## Finding the pressure that gives AlBPN (P3m1) a chosen lattice parameter a

This part searches for a value of the pressure that brings the lattice parameter a of AlBPN (P3m1) to 3.129 Å. Results within 0.002 Å count as a match. The method is PET-OMat-S+D3(BJ), and the program is UPET 0.3.1. Results can be computed for 0, 2, 4 and 8 GPa, but not for any other setting.

At 0 GPa, the first run gives 3.154 Å. So far the result is too high. Since pressure usually shortens the lattice parameters, the next setting should be 4 GPa. The run with 4 GPa gives 3.129 Å. This is within the tolerance. The search is complete.